Finding the right biaxial strain in the (001) plane for a chosen Fermi velocity in Ti2Ag (I4/mmm)

The goal is a Fermi velocity of 4.19 ×10⁵ m/s for Ti2Ag (I4/mmm), give or take 0.04 ×10⁵ m/s. The question is what biaxial strain in the (001) plane gets there. We use r2SCAN calculations in the unnamed code to find out. Runs were possible at a fixed set of settings only. These were -1.5, 0, +1.5 and +3 %.

We start at 0 %. The result is 3.72 ×10⁵ m/s.

The result is below the target. We need a second point to learn the direction. At +3 %, we get 4.27 ×10⁵ m/s.

Somewhere between 0 % and +3 % is the right setting. We test +1.5 % and get 4.09 ×10⁵ m/s.

So the search stops here. The results for +1.5 % and +3 %, which are neighbours, enclose 4.19 ×10⁵ m/s. Still, neither is within the tolerance. The closer result belongs to +3 %: 4.27 ×10⁵ m/s. A straight line between the two would meet the target at about +2.3 %.